The task is to find, among 10 films with (001) faces, a crystal with an electron affinity of 1.5 eV, to within 0.1 eV, calculating one candidate at a time with PBEsol in GPAW. To start with, this is the mean nearest-neighbour distance of each candidate from earlier calculations:

```
candidate       crystal structure                    film  mean nearest-neighbour distance (Å)
KNaTe(001)                   Pnma                  18.5 Å                               3.1843
Hf3Si2O10(001)                  –  8 Å, Si at the surface                               1.8244
SnF2(001)              P2_12_12_1                  12.3 Å                               2.0746
ZrO2(001)                  P2_1/c                   5.2 Å                               1.9753
NaAsF6(001)                     –   8 Å, F at the surface                               1.8228
Ba2BrCl3(001)                   –  9 Å, Br at the surface                               3.0448
BaSeS3(001)                P2_1/m                  20.4 Å                               2.4053
AlN(001)                rock salt                   8.1 Å                               2.0158
RbBr(001)               rock salt                   6.8 Å                               3.3739
PbS(001)                rock salt                   8.9 Å                               2.8506
```

Earlier results for films with (001) faces show that a larger mean nearest-neighbour distance mostly goes with a smaller electron affinity, and we use that to pick the next candidate.

The first calculation is for Ba2BrCl3(001), and the result is 1.8 eV.

The value lies above the target. A crystal with a larger mean nearest-neighbour distance should help, so KNaTe(001) (3.1843 Å) is next, giving 1.7 eV.

We're above the target, so we pick RbBr(001), whose mean nearest-neighbour distance of 3.3739 Å is larger. That gives 1.5 eV.

That settles it: this crystal is the one we were looking for.